We ask at which strain along [1-100] under uniaxial stress the mean nearest-neighbour distance of HfWN2 (P-6m2) reaches 2.1982 Å, within 0.0005 Å, and answer with PET-OMat-S calculations in UPET 0.3.1. The answer has to come from a fixed set of settings, because runs are possible only at -3, -1.5, 0, +1.5 and +3 %.

We begin at 0 %, which gives 2.2043 Å. So far the result is too high. We know that stretching a crystal usually moves its atoms apart. This points us to -3 %, and the run there gives 2.1950 Å. A linear estimate from the last two runs points to about -2.0 %. We run at -1.5 %, the closest setting we have, and get 2.1981 Å. With this value inside the tolerance, the search is complete after three runs.